**Finding the biaxial strain in the (0001) plane that gives TiAs (NiAs type) a target mean nearest-neighbour distance**

Target: a mean nearest-neighbour distance of 2.596 Å for TiAs (NiAs type), within 0.001 Å. The biaxial strain in the (0001) plane is varied. Runs use r2SCAN in the unnamed code. Runs are available only at -0.8, 0, +0.8 and +1.6 %.

At +0.8 %, the first run gives 2.610 Å. The value is too high, and stretching a crystal usually moves its atoms apart. So −0.8 % comes next. It gives 2.595 Å. This meets the target of 2.596 Å. No further runs.